I had 13 crystals that contain titanium and wanted one with a longitudinal speed of sound of 5.70 km/s, give or take 0.10 km/s. Using SevenNet-0 in SevenNet, I calculated the longitudinal speed of sound for one candidate after another.

Here is the mean atomic mass of each candidate, known in advance:

<table>
<tr><th>candidate</th><th>structure</th><th>mean atomic mass (u)</th></tr>
<tr><td>Ti3CN2</td><td>P-3m1</td><td>30.6</td></tr>
<tr><td>Ti2GaFeCo2</td><td>Cmcm</td><td>56.5</td></tr>
<tr><td>TiReGe</td><td>P-62m</td><td>102.2</td></tr>
<tr><td>TiCoSb</td><td>half-Heusler</td><td>76.2</td></tr>
<tr><td>HfTi2MoN4</td><td>P4mm</td><td>53.3</td></tr>
<tr><td>Ti4TaN5</td><td>Immm</td><td>44.2</td></tr>
<tr><td>Ba3Ti2TaO9</td><td>P-3m1</td><td>55.5</td></tr>
<tr><td>ZrTiPb2O6</td><td>P4/mmm</td><td>64.9</td></tr>
<tr><td>TiNbCrN3</td><td>P3m1</td><td>39.1</td></tr>
<tr><td>Zr2HfTiSe8</td><td>P-4m2</td><td>86.7</td></tr>
<tr><td>TiAlCoIr</td><td>P4mm</td><td>81.5</td></tr>
<tr><td>TiMoN</td><td>R3m</td><td>52.6</td></tr>
<tr><td>HfTiRuN3</td><td>Imm2</td><td>61.6</td></tr>
</table>

Among crystals that contain titanium, earlier results suggest that a higher mean atomic mass mostly goes with a lower longitudinal speed of sound. That gave me a way to choose. I started with TiCoSb, which gives 4.61 km/s. The value is too low, so the next candidate has a lower mean atomic mass: HfTiRuN3, at 61.6 u, giving 5.70 km/s. This is the crystal I was looking for, and the search ends after two runs.